We looked for the thickness of a hydrogen-capped film with (110) faces at which SiC (zinc blende) has an ionisation energy of 5.242 eV, to within 0.007 eV, using PBE in GPAW. Runs were only possible at 4.7, 6.2, 7.8 and 9.3 Å.

The search began at 9.3 Å. The result was 5.091 eV.

After the first run at the end of the range gave too low a value, the only settings left were on one side of it. We ran 6.2 Å next. The result was 5.160 eV.

The last step went the right way but not far enough, so the next run was at 4.7 Å, further on. It gave 5.240 eV.

With that, the target was met and the search was closed.